Our goal is a crystal with a Young's modulus of 55.4 GPa, allowing 5.0 GPa either way. There are 11 crystals of three elements to choose from, and each calculation, done with MACE-MPA-0 in MACE, covers one of them.

Earlier calculations give the volume per atom for each candidate, as listed here.

```
candidate,structure,volume per atom (Å³)
Ta2SiC,Pmm2,14.49
Zn3CdO4,Cm,13.46
AlCu2Ag,Heusler,14.12
WMoB2,I4_1md,10.47
Sn4Se3S5,Cm,25.33
GaIn2P3,P3m1,24.84
Li2LaGa,Heusler,20.28
HfVMn2,Heusler,13.69
Hf3MoN2,Amm2,14.67
AlGa2P3,P3m1,20.94
Sr4BiSb,Cmmm,38.64
```

Among crystals of three elements, a larger volume per atom has mostly gone with a lower Young's modulus in earlier results, which tells us where to look.

First up is Ta2SiC, with a result of 142.5 GPa.

Since the result exceeds the target, the next candidate has a larger volume per atom. This is Li2LaGa (20.28 Å³), which gives 70.0 GPa.

A linear estimate from the last two results suggests a volume per atom of roughly 21.45 Å³. We take AlGa2P3, whose volume per atom of 20.94 Å³ is nearest, and get 107.7 GPa.

Contrary to what we expected, AlGa2P3 is further from the target. Clearly, more than the volume per atom matters. Since the result exceeds the target, the next candidate has a larger volume per atom. This is GaIn2P3 (24.84 Å³), which gives 80.8 GPa.

Drawing a straight line through the last two points, we expect the target near a volume per atom of 28.52 Å³. The closest candidate left is Sn4Se3S5, at 25.33 Å³. Its result is 53.5 GPa.

This crystal fits the target, and the search is done.